Screening crystals that contain bismuth for a target longitudinal speed of sound

SevenNet-0 calculations in SevenNet, one candidate at a time, seek a longitudinal speed of sound of 3.844 km/s (within 0.100 km/s) among 12 crystals that contain bismuth.

The mean atomic mass of each candidate is already known:

| candidate | structure | mean atomic mass (u) |
|---|---|---|
| CuBiTe2 | R-3m | 131.93 |
| TaVBi2O8 | P2/c | 64.82 |
| Sc6InBiN8 | C2/m | 44.10 |
| LaGa2BiO6 | P4/mmm | 58.33 |
| NiSnBi2O6 | R3 | 69.14 |
| Nb3Bi | Pm-3n | 121.92 |
| Al3BiO6 | C2 | 38.59 |
| Fe2RuBiO6 | R3 | 51.77 |
| Bi2O3 | P-3m1 | 93.19 |
| In2Pd3Bi2 | C2/m | 138.12 |
| KBiTe2 | R-3m | 125.82 |
| InNi2AgBi | P3m1 | 109.81 |

The choice is guided by earlier results for crystals that contain bismuth: where the mean atomic mass is higher, the longitudinal speed of sound is mostly lower. For KBiTe2, the first candidate, the longitudinal speed of sound is 2.671 km/s. Too low. Next is Bi2O3, whose mean atomic mass is lower at 93.19 u, giving 3.789 km/s. This crystal meets the target 3.844 km/s within the tolerance and ends the search after two runs.